Among 13 crystals that contain tin, I searched for an effective hole mass of 1.10 mₑ within 0.03 mₑ, running LDA in GPAW for one candidate at a time. Before these calculations, all crystal structures were relaxed with rev-vdW-DF2.

For reference, here is the band gap of every candidate, taken from earlier calculations:

```
candidate           band gap (eV)
GeSnPI (Pmn2_1)              0.82
GeSnS2 (Cmc2_1)              0.70
Sn8Te2Se3S3 (Pm)             0.34
Sn2H2Se (C2/m)               0.38
GeSnO2 (P4/nmm)              0.45
ZnSnSe2 (R3m)                0.55
CdSnI2Br2 (C2/m)             1.59
Sn2SbS2I3 (Cmc2_1)           0.51
Sn2Pb2Te3Se (Pm)             0.34
Ge3SnO4 (Pm)                 0.94
GeSnS2 (P2_1/m)              0.72
HfSnS4 (P-3m1)               0.79
GeSnO2 (Aem2)                1.44
```

Previous results for crystals that contain tin say that a larger band gap mostly means a larger effective hole mass, at least within this group. The search relies on that.

First candidate: ZnSnSe2, with an effective hole mass of 0.39 mₑ.

Below target, so the next candidate has a larger band gap: Ge3SnO4 at 0.94 eV. It gives 0.58 mₑ.

Too low, so next a crystal with a larger band gap: GeSnO2 (Aem2) (1.44 eV), which gives 1.08 mₑ.

That is close enough to 1.10 mₑ to be within the tolerance, so this crystal is the one sought.